The task is to find the shear strain between [100] and [010] at which Ni5Pd3 (P2/m) has a mean nearest-neighbour distance of 2.569 Å, within 0.001 Å. Calculations with MEAM in LAMMPS 22 Jul 2025 provide the answer. Only the settings 0, +0.75, +1.5 and +2.25 % are available for runs.

The first run, at +0.75 %, gives 2.573 Å. The value is above the target. A single run gives no direction, so you try +2.25 % next and get 2.564 Å. A straight line through the two latest points meets the target at roughly +1.42 %. At +1.5 %, the nearest setting, the result is 2.569 Å. This lies within the tolerance, so the search stops.